## Adjusting the strain along [11-20] under uniaxial stress to obtain a chosen mean nearest-neighbour distance for TaMoSe4 (P-6m2)

This part of the report searches for the strain along [11-20] under uniaxial stress that gives TaMoSe4 (P-6m2) a mean nearest-neighbour distance of 2.5525 Å, within 0.0005 Å, based on calculations with PBE+D3(BJ) in VASP. Only the settings 0, +1, +2 and +3 % were available for the runs.

The search begins at 0 %, where the result is 2.5619 Å. Run one used an end setting and came out too high. That leaves settings on one side only. Next is +1 %, which gives 2.5590 Å. From a linear estimate based on the last two runs, the target should be reached at about +3.2 %. Running at the nearest available setting, +3 %, gives 2.5528 Å. This meets the target of 2.5525 Å within the tolerance, which brought the search to an end.